We search 15 bismuth-doped crystals for a change in volume per atom of 2.159 %, allowing 0.200 %. The candidates are calculated one after another with LDA, using VASP.

For each candidate the distance to the site's neighbours is already known from earlier calculations:

```
candidate   crystal structure                                                               defect  mean distance to neighbours (Å)
Si2GeSn                 P-4m2  Bi-doped, +2.4% biaxial strain in the (001) plane, cell of 32 atoms                           2.7045
CdTe              zinc blende                                           Bi-doped, cell of 32 atoms                           3.0245
MgGa2O4                spinel                                           Bi-doped, cell of 28 atoms                           2.1964
InMo3Se3               P6_3/m                                           Bi-doped, cell of 28 atoms                           3.3041
Si2Ge                    P3m1                                           Bi-doped, cell of 36 atoms                           2.6326
Zn5TeSe4                  R3m                                           Bi-doped, cell of 30 atoms                           2.8652
Sn2TeSe                  R-3m                                           Bi-doped, cell of 28 atoms                           3.0572
HfSiO4               I4_1/amd                                           Bi-doped, cell of 36 atoms                           2.2708
Ba2LiOsO6               Fm-3m                                           Bi-doped, cell of 40 atoms                           2.0868
ZrHfN2                  P-3m1                                           Bi-doped, cell of 32 atoms                           2.4189
SiSn                     P3m1                                           Bi-doped, cell of 24 atoms                           2.7498
AuSn                NiAs type                                           Bi-doped, cell of 32 atoms                           2.9226
Ga2InSbAs2               P3m1                                           Bi-doped, cell of 24 atoms                           2.6522
Cs2TeCl6                Fm-3m                                           Bi-doped, cell of 36 atoms                           2.6158
MgZn3O4                  P3m1                                           Bi-doped, cell of 32 atoms                           2.2126
```

Earlier results for bismuth-doped crystals show that those with a larger distance to the site's neighbours mostly have a smaller change in volume per atom. This guides the choice.

1. For the first candidate, Bi-doped Ga2InSbAs2, the calculation gives 0.907 %.
2. The result is below the target. We therefore turn to a crystal with a smaller distance to the site's neighbours, namely Bi-doped ZrHfN2 (2.4189 Å), and obtain 2.180 %.

This crystal meets the target of 2.159 % within the tolerance, so it is the one we wanted.